Which of the crystals of space group Amm2 that contain arsenic has the wanted maximum zone-centre phonon frequency without LO shift

Using r2SCAN in the unnamed code, we calculate the maximum zone-centre phonon frequency without LO shift of 10 crystals of space group Amm2 that contain arsenic one at a time until one reaches 343.61 cm⁻¹, within 6.00 cm⁻¹.

Earlier calculations provide the volume per atom for each of the candidates, which we collect in the table below.

\begin{tabular}{lr}
\hline
candidate & volume per atom (Å³) \\
\hline
Al2Ga2SbAs3 & 24.4 \\
Ga4SbAs3 & 24.2 \\
Ga3InAs4 & 24.2 \\
In4Sb3As & 33.5 \\
Al2In2AsP3 & 23.6 \\
Al2In2SbAs3 & 27.1 \\
Al4AsP3 & 21.1 \\
Al2In2BiAs3 & 27.7 \\
In4AsP3 & 26.4 \\
Ga4AsP3 & 20.8 \\
\hline
\end{tabular}

Since earlier results for crystals of space group Amm2 that contain arsenic show that a larger volume per atom mostly comes with a lower maximum zone-centre phonon frequency without LO shift, we choose the next candidate with this in mind.

Al2In2AsP3 is calculated first, and its maximum zone-centre phonon frequency without LO shift is 410.28 cm⁻¹. That is too high, so the next candidate should have a larger volume per atom: Al2In2SbAs3, with 27.1 Å³, which gives 342.16 cm⁻¹. The search is thus finished after two runs, since this crystal is the one we set out to find.